# Screening of crystals of space group Cm for a target minimum direct gap

It is to be found which of 10 crystals of space group Cm reaches a minimum direct gap of 2.42 eV to within 0.10 eV. For this, HSE06@PBE calculations in GPAW 26.7.0 are run on one candidate at a time. Before the values were calculated, the structures were relaxed with PBE.

The mean atomic mass of each candidate is already known and is listed below.

```
candidate,mean atomic mass (u)
YAl3N4,28.23
AlGa3B2P6,36.97
AlGa7N8,39.19
LaTa2AlS8,65.36
Zn2Al3InO8,32.47
ZnCdHgTe3,126.86
HfSnC2,80.31
Al2InSbAs2,73.40
Si4GeC5,24.50
Cd5Te3Se2,110.28
```

In choosing candidates, use is made of earlier results for crystals of space group Cm, in which a smaller minimum direct gap was mostly found where the mean atomic mass was higher. A first calculation was made for Al2InSbAs2, giving 1.23 eV. Since the result was too low, AlGa3B2P6 was chosen next for its lower mean atomic mass of 36.97 u. A value of 2.17 eV was obtained. From a straight line through the last two points, the target is expected at a mean atomic mass of about 27.28 u. The run was made for YAl3N4, whose mean atomic mass of 28.23 u is closest, giving 4.12 eV. The last result lies above the target, which points to a crystal with a higher mean atomic mass. Zn2Al3InO8, at 32.47 u, produces 3.95 eV. The search has been concluded without a match. On the basis of the results obtained so far and the rule used to guide the search, the wanted crystal is expected to have a mean atomic mass between 32.47 u and 36.97 u, but none of the untried candidates falls in that range. The closest result, 2.17 eV, was obtained for AlGa3B2P6.